Tuning the biaxial strain in the (001) plane to reach a chosen in-plane stress for GaBAs2 (P-4m2)

The exercise asked at which biaxial strain in the (001) plane the in-plane stress of GaBAs2 (P-4m2) reached 2.49 GPa, within 0.30 GPa. Calculations with MACE-MPA-0 in MACE 0.3.16 were used to answer it. Calculations were limited to the settings -2.4, -1.2, +1.2 and +2.4 %.

Starting at +1.2 %, we found 1.35 GPa. Given a value that was too low, and given that more stretching needs more tensile stress, the search moved to +2.4 %. The calculation returned 2.63 GPa. The value was within the tolerance of the target, which ended the search.